**Search for the biaxial strain in the (11-20) plane that gives W4MoAs4C (P3m1) a target volume per atom**

At which biaxial strain in the (11-20) plane does W4MoAs4C (P3m1) have a volume per atom of 14.43 Å³? A deviation of up to 0.02 Å³ is accepted. The search uses PBEsol calculations run in VASP 6.6.1. Only the settings -2.25, -1.5, -0.75 and 0 % are available for runs.

At 0 %, the first run gives 14.65 Å³. The last result was too high. It follows from physics that stretching a crystal usually gives it more volume. The search accordingly proceeds to -0.75 %. The run gives 14.54 Å³.

The last two results define a straight line. It meets the target near -1.50 %. The next run is at -1.5 %, the nearest available setting, and gives 14.42 Å³. This value is within the tolerance around the target of 14.43 Å³. The search is complete after three runs.